Of 15 crystals that contain calcium, one is sought whose shear modulus comes to 46.1 GPa, within 3.0 GPa. Each candidate is calculated in turn with PBE in the unnamed code. The following table lists the formation energy for every candidate, taken from earlier calculations.

```
candidate	structure	formation energy (eV/atom)
Ca2ZrTiO6	P4/mmm	-3.0774
Ca3SnO	Pm-3m	-1.6239
CaZr2PbO6	Cmmm	-2.8274
CaMgHf2P4	P4/mmm	-0.9681
CaEu	WC type	0.0037
Ca4BiPO	I4mm	-1.5967
Ca3BAsO3	P6_3/mmc	-2.3853
Ca2YInTe5	P2_1	-1.1492
CaLiY6	P-6m2	0.1653
CaMgZr2P4	P4/mmm	-1.0188
Ca3Mg2	P4/mbm	-0.0342
SrCa5	C2/m	0.0104
SrCaTi2O6	Pmm2	-3.1183
Cs3Rb2Ca2As3	Imm2	-0.5317
SrCa2	C2/c	0.0145
```

Earlier results for crystals that contain calcium show that those with a higher formation energy mostly have a lower shear modulus. This guides the choice among the candidates. The calculation for CaZr2PbO6 comes first and yields 81.9 GPa. Since the value lies above the target, Ca2YInTe5 is chosen next for its higher formation energy of -1.1492 eV/atom. It yields 13.1 GPa. The last two results, joined by a straight line, call for a formation energy near -1.9542 eV/atom. Among those left, Ca3SnO (-1.6239 eV/atom) is closest. It gives 45.8 GPa. This crystal meets the target of 46.1 GPa within the tolerance and is the one that was looked for.